Matching a wanted formation energy within crystals that contain magnesium

This section describes a search over 9 crystals that contain magnesium. The target is a formation energy of -0.92 eV/atom, with a tolerance of 0.05 eV/atom, and each formation energy is computed with PBEsol in GPAW, one candidate at a time.

For each candidate, the mean nearest-neighbour distance from earlier calculations is listed here.

| candidate | mean nearest-neighbour distance (Å) |
|---|---|
| Mg3SeS2 (P31m) | 2.4628 |
| Mg6Bi3As (Cm) | 2.8135 |
| Mg2AlGaAu4 (P-3m1) | 2.6985 |
| MgZn2 (cubic Laves) | 2.7103 |
| MgZnBiI (P3m1) | 2.7411 |
| Mg8SiSn3 (Pm-3m) | 2.8264 |
| Mg2Tl3As3 (P4mm) | 2.8985 |
| Sr2MgWO6 (I4/m) | 2.0678 |
| Mg2ZnCdTe4 (P-4m2) | 2.7329 |

Earlier results suggest a useful rule for crystals that contain magnesium: those with a larger mean nearest-neighbour distance mostly have a higher formation energy. The search followed this rule.

Our first candidate, MgZn2, gives a formation energy of -0.14 eV/atom. Since the value is too high, the next choice is Mg3SeS2, with a smaller mean nearest-neighbour distance of 2.4628 Å. Its result is -1.36 eV/atom. The last result falls short, so we go to Mg2AlGaAu4, where the mean nearest-neighbour distance is larger (2.6985 Å). The calculation gives -0.51 eV/atom. The search is stopped at this point. Taken together, the results and the search rule place the mean nearest-neighbour distance of the wanted crystal between 2.4628 Å and 2.6985 Å, with -0.92 eV/atom as the aim. No untried candidate has a mean nearest-neighbour distance inside that interval. The nearest value we obtained was -0.51 eV/atom, for Mg2AlGaAu4.